At which share of Te replaced by S does the lattice parameter b of Sb4Te3Se3 (C2/m) come to 4.136 Å, within 0.010 Å? PBE+D3(BJ) calculations in VASP were used to find out. The available runs covered 0, 33.3, 66.7 and 100 %, and nothing in between or beyond.

The starting point was 66.7 %. The result was 4.017 Å.

Too low. A further run at 0 % was made to establish the direction and returned 4.143 Å.

That value lay within the tolerance, and the search was closed.